A minimum direct gap of 0.447 eV, within 0.030 eV, is the target for a search among 12 sheets that contain selenium. Each candidate is calculated in turn with rVV10 in the unnamed code. The table below lists the mean nearest-neighbour distance of each candidate, taken from earlier calculations.

```
candidate	form	mean nearest-neighbour distance (Å)
Sb6Te4Se4S	single layer	2.9494
Ag2WSe4	2 layers	2.4798
GeBi2Te3Se	single layer	3.0145
Bi3SbTe5Se	2 layers	3.0442
MoTeSe	3 layers	2.6327
Pt4SeS3O4	single layer	2.2484
SbSe2	2 layers	2.5652
ScNb2InSe4S4	single layer	2.5144
Ga4Se3S	2 layers	2.4558
Zr2Hf3SeS9	2 layers	2.5788
PtSn2Se3S3	single layer	2.5670
GaAsP2Se6	4 layers	2.3859
```

Earlier results for sheets that contain selenium show that those with a larger mean nearest-neighbour distance mostly have a smaller minimum direct gap. For sheets that contain selenium, this is used to guide the choice.

1. The first candidate is Sb6Te4Se4S, with a calculated minimum direct gap of 0.968 eV.
2. A larger mean nearest-neighbour distance is sought because the last value is too high. The candidate Bi3SbTe5Se (3.0442 Å) is taken and gives 0.465 eV.

This is the crystal that was looked for. The search is concluded after two runs.